From a set of 10 crystals that contain fluorine, a crystal with a minimum direct gap of 4.95 eV, allowing a deviation of 0.20 eV, is to be found. Each candidate is calculated individually in VASP at the PBEsol level. Known values of the mean atomic mass for the candidates are collected in the table below.

| candidate | structure | mean atomic mass (u) |
|---|---|---|
| RbO3F | R3m | 30.5 |
| KSbF6 | P4_2/mcm | 34.4 |
| CaF2 | Pnnm | 26.0 |
| Pb2OF2 | P4_2/nmc | 93.7 |
| SnNF | half-Heusler | 50.6 |
| Ag2PtF6 | P-3m1 | 58.3 |
| K2SnF6 | Fm-3m | 34.5 |
| Ag4Cl3F | P4/mmm | 69.6 |
| CaPbF4 | R-3m | 53.9 |
| LaSeF | P6_3/mmc | 79.0 |

Earlier results for crystals that contain fluorine show that those with a higher mean atomic mass mostly have a smaller minimum direct gap. This is used to guide the choice of candidates. For CaF2, the first candidate, the calculated minimum direct gap is 6.80 eV. A higher mean atomic mass is sought in the next candidate because the last result lies above the target. This leads to CaPbF4, with 53.9 u, which gives 4.85 eV. The search ends here, since this crystal reaches the target of 4.95 eV within the tolerance after two runs.